This part of the data set asks which of 13 films with (111) faces has a surface energy of 2.39 J/m², within 0.10 J/m². The surface energy is calculated for one candidate at a time with PET-MAD-S 1.6 in UPET.

The table below lists the mean nearest-neighbour distance of each candidate, taken from earlier calculations.

\begin{tabular}{lrrr}
\hline
candidate & crystal structure & film & mean nearest-neighbour distance (Å) \\
\hline
Rh(111) & fcc & 4.4 Å & 2.6092 \\
Pd3Sn(111) & Cu3Au type & 4.7 Å & 2.7675 \\
Ru(111) & fcc & 13.2 Å & 2.6045 \\
Cs2SnI6(111) & Fm-3m & 13.3 Å & 3.1406 \\
NiSi2(111) & fluorite & 9.3 Å & 2.3126 \\
LuIn3(111) & Cu3Au type & 7.8 Å & 3.1605 \\
Ag2O(111) & Pn-3m & 5.6 Å & 2.0625 \\
Ac3La(111) & Cu3Au type & 6.3 Å & 3.6557 \\
Pt3Rh(111) & Cu3Au type & 4.5 Å & 2.6709 \\
Cr(111) & bcc & 8.9 Å & 2.2881 \\
TaCo3(111) & Cu3Au type & 10.5 Å & 2.5006 \\
BaCl2(111) & fluorite & 8.5 Å & 3.1471 \\
In2Au(111) & antifluorite & 15.5 Å & 2.8336 \\
\hline
\end{tabular}

Within films with (111) faces, previous results show an opposite trend between the two properties: as the mean nearest-neighbour distance increases, the surface energy mostly decreases. The next candidate is chosen with this in mind. First, TaCo3(111) is calculated. Its surface energy is 3.08 J/m². To bring the result down, the search picks a crystal with a larger mean nearest-neighbour distance: Pd3Sn(111) (2.7675 Å). It gives 1.26 J/m². A linear estimate from the last two results places the target near a mean nearest-neighbour distance of 2.6018 Å. The closest remaining candidate is Ru(111), at 2.6045 Å. It gives 2.32 J/m². This crystal meets the target of 2.39 J/m², which ends the search.